# Which of the crystals of four elements has the wanted transverse speed of sound

I search 13 crystals of four elements for a transverse speed of sound of 2.352 km/s, allowing 0.090 km/s. One candidate at a time, I compute the transverse speed of sound with PET-OMat-S in UPET.

For each candidate I already know the volume per atom from earlier calculations:

```
candidate             volume per atom (Å³)
ZrNb2PdSi4 (Pm)                       16.1
CsRbLa2Si8 (C2)                       24.3
NiMoSiGe (Pmm2)                       13.5
Mn2FeCo3P3 (Amm2)                     11.2
ZrMoSiC (R3m)                         14.6
LaEuTi2O6 (P4/mmm)                    12.3
Li2La2GaSi2 (Cmc2_1)                  21.7
YSc2InN4 (P2/m)                       12.7
V4MoAs4C (P3m1)                       14.1
Sr2TaGaO6 (Fm-3m)                     12.7
Ti12Si4BC (P-62m)                     14.5
Be3HgSeS3 (P3m1)                      17.6
MgCd3Se2S2 (Cmm2)                     27.2
```

Among crystals of four elements, a larger volume per atom has mostly gone with a lower transverse speed of sound in earlier results, and this guides my choice. The first candidate is Li2La2GaSi2. Its transverse speed of sound is 2.896 km/s. The result is above the target. Next I try CsRbLa2Si8, whose volume per atom is larger (24.3 Å³), and obtain 2.345 km/s. The result is within the tolerance, so this is the crystal I wanted.